Worked example: choosing among crystals with the rock-salt structure by maximum zone-centre phonon frequency without LO shift

We want to find, among 9 crystals with the rock-salt structure, a crystal with a maximum zone-centre phonon frequency without LO shift of 245.83 cm⁻¹, allowing 8.00 cm⁻¹ either way. The maximum zone-centre phonon frequency without LO shift is calculated one candidate after another with PBE+D3 in VASP. From earlier calculations we have the mean nearest-neighbour distance for each candidate. These values are shown below.

\begin{tabular}{lr}
\hline
candidate & mean nearest-neighbour distance (Å) \\
\hline
NaBr & 2.9737 \\
NaI & 3.1983 \\
NaCl & 2.8213 \\
AlN & 2.0232 \\
NaF & 2.3176 \\
BaS & 3.1886 \\
LiF & 1.9969 \\
AgF & 2.4991 \\
KF & 2.6915 \\
\hline
\end{tabular}

Earlier results for crystals with the rock-salt structure show that mean nearest-neighbour distance and maximum zone-centre phonon frequency without LO shift mostly move in opposite directions, so that a larger mean nearest-neighbour distance tends to go with a smaller value of maximum zone-centre phonon frequency without LO shift. We use this to guide the choice among the candidates. We start with NaBr, for which the calculation gives 125.53 cm⁻¹. The value lies below the target, so the next candidate should have a smaller mean nearest-neighbour distance. We take AgF, with 2.4991 Å, and obtain 164.13 cm⁻¹. This is too low, so we turn to a crystal with a smaller mean nearest-neighbour distance: AlN, whose mean nearest-neighbour distance is 2.0232 Å. It gives 463.87 cm⁻¹. The straight line through the two latest results meets the target at a mean nearest-neighbour distance of about 2.3694 Å. Among the remaining crystals NaF, with 2.3176 Å, is closest, and its result is 244.80 cm⁻¹. NaF meets the target with 244.80 cm⁻¹, after four runs.